A search over crystals that contain mercury for a given shear modulus

The task is to find, among 10 crystals that contain mercury, a crystal with a shear modulus of 40 GPa, within 1 GPa. Candidates are calculated one after another with PBEsol in VASP. The following table gives the volume per atom of the candidates, as obtained in earlier calculations.

```
candidate    structure  volume per atom (Å³)
Mg3HgSe2S2        Cmm2                 24.93
YHg               R-3m                 26.81
Hg6Te3Se2S        P3m1                 31.14
HgPb3S4          Pm-3m                 24.39
Ag2HgSiTe4       I-42m                 30.60
HgPt            P4/mmm                 17.26
Be3HgSe2S2        Pmm2                 17.98
Hg4Te3S           Pmm2                 32.13
LaHg3       Cu3Au type                 25.53
Zn2HgSe2S        I-4m2                 23.28
```

Since earlier results for crystals that contain mercury show that a larger volume per atom mostly comes with a lower shear modulus, the candidates are chosen with this in mind. For Hg4Te3S, taken first, the result is 14 GPa. Too low. We move to a smaller volume per atom and take Be3HgSe2S2, whose volume per atom is 17.98 Å³. The result is 40 GPa. The result falls within the tolerance, and the search among the crystals stops here after two runs.